For ZnSe (zinc blende), we search for the isotropic strain that gives a band gap of 2.01 eV within 0.02 eV. The calculations use r2SCAN in the unnamed plane-wave code. The available settings are -3, -2.5, -2, -1.5, -1, -0.5 and 0 %, and no others.

At -2.5 %, the first run yields 2.20 eV. This lies above the target, and a single run does not show which way to go, so we make a second run at -1.5 %, which gives 2.07 eV. A straight line through the last two runs reaches the target at about -1.04 %. The nearest available setting is -1 %, and it gives 2.00 eV. The result meets the target within the tolerance, and the search stops after three runs.